Using WC in SIESTA, we calculate the net spin moment per atom of 12 crystals that contain iron one at a time until one reaches 1.578 μB, within 0.040 μB. All structures had been relaxed with PBEsol before the properties were calculated with a different method.

From earlier calculations, the density of states near the Fermi level of each candidate is already known, and the values are listed below.

| candidate | structure | DOS within 0.2 eV of the Fermi level (states/eV per atom) |
|---|---|---|
| Fe3Co2Ni | P4/mmm | 1.0 |
| Mn2Fe2Ni3Pt | Amm2 | 0.9 |
| Fe2Ni3Pt3 | Pmmm | 0.8 |
| Mn2Fe2Co | C2/m | 1.3 |
| FePd | R-3m | 0.8 |
| FeHS2 | Cmcm | 0.6 |
| FeRu2Sn | Heusler | 0.6 |
| Fe2CoPdB2 | Cm | 0.8 |
| MnAlFeAs | P2_1 | 0.6 |
| MnFeCo4Ni2 | P3m1 | 1.1 |
| FeCoNi | I4mm | 1.1 |
| FeNi | CsCl type | 1.5 |

Within crystals that contain iron, those with a higher density of states near the Fermi level have in earlier results mostly shown a larger net spin moment per atom, so the density of states near the Fermi level serves as a guide when choosing among the candidates.

1. For the first candidate, FeRu2Sn, the calculation gives 1.033 μB.
2. That is too low, so the next candidate should have a higher density of states near the Fermi level: Mn2Fe2Ni3Pt, with 0.9 states/eV per atom, which gives 1.774 μB.
3. Since the result is above the target, we turn to a crystal with a lower density of states near the Fermi level, namely FePd (0.8 states/eV per atom). It gives 1.591 μB.

We have therefore found the crystal in question and can stop here.